### The mean nearest-neighbour distance of ScAlN2 (P-4m2) and the biaxial strain in the (001) plane needed to reach a given value

Our aim is to find the biaxial strain in the (001) plane at which ScAlN2 (P-4m2) has a mean nearest-neighbour distance of 1.9701 Å, within 0.0010 Å. To this end we carry out a series of PBEsol calculations in VASP. Here the choice is limited: a run can be performed at -1, 0, +1 and +2 %, and at no other setting.

The first run, at +1 %, gives 1.9722 Å. So far the result is too high. Physics tells us that stretching a crystal usually moves its atoms apart, and following that hint we move to -1 %, where the value comes out at 1.9619 Å. Because the target sits between the results at -1 % and +1 %, we next try 0 %, between those settings, and find 1.9672 Å. The search ends without a setting that hits the target. The results for the neighbouring settings 0 % and +1 % bracket 1.9701 Å, but neither lies within the tolerance. Interpolating linearly between them, the target would be reached at about +0.6 %, while the closest actual result is that of +1 %, 1.9722 Å.